At which biaxial strain in the (001) plane does the minimum direct gap of Na2SO4 (Fddd) reach 5.746 eV, within 0.020 eV? Calculations with rSCAN in VASP 6.6.1 answer this. The structures were relaxed with r2SCAN before these calculations. Runs are possible only at -1.5, 0, +1.5 and +3 %.

The search begins at 0 %, which gives 5.997 eV.
The result lies above the target. The direction is not yet known from a single run. A second run at +1.5 % gives 5.866 eV.
Joined by a straight line, the last two runs reach the target at about +2.9 %. So the next run is at +3 %, the nearest setting available. It gives 5.744 eV.
This matches the target of 5.746 eV within the tolerance. The search stops here.